The task is to find, among 10 crystals of space group P4/mmm that contain oxygen, one with an effective electron mass of 0.527 mₑ to within 0.020 mₑ. Candidates are calculated one by one with PBEsol in SIESTA 5.4.2. The geometries were taken from an earlier relaxation with PBE.

The table below lists the minimum direct gap for each candidate, taken from earlier calculations.

```
candidate   minimum direct gap (eV)
Ba2ZrSnO6                     2.927
Ba2TaAlO6                     1.272
LaYGa2O6                      3.065
La2ScGaO6                     2.956
Sr3Ti2SnO9                    2.200
LuYGa2O6                      3.018
BaSn2PbO6                     1.065
Ba3ZrSn2O9                    1.300
SrCaZr2O6                     3.521
LuY2ClO4                      1.978
```

The choice is guided by earlier results for crystals of space group P4/mmm that contain oxygen, in which a larger minimum direct gap is mostly accompanied by a larger effective electron mass.

The first candidate is Sr3Ti2SnO9, with an effective electron mass of 0.610 mₑ.

With the result above the target, LuY2ClO4 follows, having a minimum direct gap of 1.978 eV, which is smaller. Its result is 0.511 mₑ.

That result is within the tolerance, and this crystal is therefore the one sought.